# Screening of crystals that contain niobium for density

The search seeks, among 8 crystals that contain niobium, one with a density of 5.931 g/cm³ to within 0.300 g/cm³, calculating each candidate in turn with PBEsol in GPAW. The candidates, with their known mean atomic mass:

```
candidate,structure,mean atomic mass (u)
NbAl10Co,R-3,35.14
CsNbO3,cubic perovskite,54.76
Nb3Ge4Sn,Pmm2,85.99
Li3NbTe3S,R3m,66.07
BaZrNbPbO6,F-43m,62.47
Hf3Ti2NbN6,Amm2,67.35
NbW2,P-3m1,153.53
TiNb,R-3m,70.39
```

Among crystals that contain niobium, a higher mean atomic mass has mostly gone with a higher density in earlier results. The choice of candidates follows this rule. The first calculation, of Hf3Ti2NbN6, yields 10.450 g/cm³. To lower the result, NbAl10Co, with a lower mean atomic mass of 35.14 u, is calculated next: 3.834 g/cm³. From the last two results, a linear estimate gives a mean atomic mass of about 45.35 u. The closest candidate left is CsNbO3 (54.76 u), which gives 6.620 g/cm³. The results so far and the search rule place the sought crystal at a mean atomic mass between 35.14 u and 54.76 u, but none of the remaining candidates falls in this range. The closest result, 6.620 g/cm³, was obtained for CsNbO3.